We want to find the thickness of a film with (100) faces at which YSc4N5 (I4/m) has an electron affinity of 3.34 eV, with a tolerance of 0.02 eV. To do this, we run PBEsol calculations in Quantum ESPRESSO 7.5 at several settings. Only a fixed set of settings is available for the runs, namely 3.6, 7.2, 10.8 and 14.4 Å.

Our first calculation is at 3.6 Å. The result is 2.52 eV.

With the starting setting at one extreme and its result too low, the remaining options all lay in one direction. Following that direction, 7.2 Å was run next and gave 2.94 eV.

The last step went the right way, but not far enough, so we go further, to 10.8 Å. This gives 3.30 eV.

That was a step the right way, yet too small. The next run is further on, at 14.4 Å, and it yields 3.34 eV.

That is close enough to the target of 3.34 eV, and no further runs were needed. In total the search took four runs.

The next table gathers the runs from this section in the sequence in which they were done.

| thickness (Å) | electron affinity (eV) |
|---|---|
| 3.6 | 2.52 |
| 7.2 | 2.94 |
| 10.8 | 3.30 |
| 14.4 | 3.34 |